Our question: which of 15 crystals that contain zinc has a band gap of 2.00 eV, within 0.09 eV? We calculate the band gap for one candidate at a time, with optB88-vdW in SIESTA. All structures had already been relaxed with PBE. The calculations here used those structures. The mean atomic mass needs no new calculation. Here are the known values for all candidates.

| candidate | structure | mean atomic mass (u) |
|---|---|---|
| ZnSnO3 | C2/m | 46.4 |
| Mg2Zn3CdO6 | P3m1 | 37.8 |
| Zn5Se4S | R3m | 67.5 |
| ZnAlGaO4 | R3m | 32.3 |
| Zr3ZnN | Cmcm | 70.6 |
| ZnCd4Te5 | Imm2 | 115.3 |
| Zn2Cd2Te3Se | R3m | 102.2 |
| ZnHg4S5 | R3m | 102.8 |
| Ca3Zn6Bi2As3P | P31m | 79.1 |
| ZnCoPdPt | Pmm2 | 106.5 |
| BaZnF4 | Cmc2_1 | 46.5 |
| ZnFeNiO4 | Imma | 34.8 |
| ZnCdC2S6 | R-3 | 39.4 |
| MgZnO2 | Cm | 30.4 |
| Zn2Al3InO8 | Cm | 32.5 |

For crystals that contain zinc, past results show a trend. When the mean atomic mass is higher, the band gap is mostly smaller. We let this guide the search.

The first candidate is ZnSnO3. Its band gap comes out at 0.58 eV. Since the value is too low, a crystal with a lower mean atomic mass is chosen next. This is MgZnO2, with 30.4 u, and it gives 2.03 eV. That is our crystal. In total we made two runs.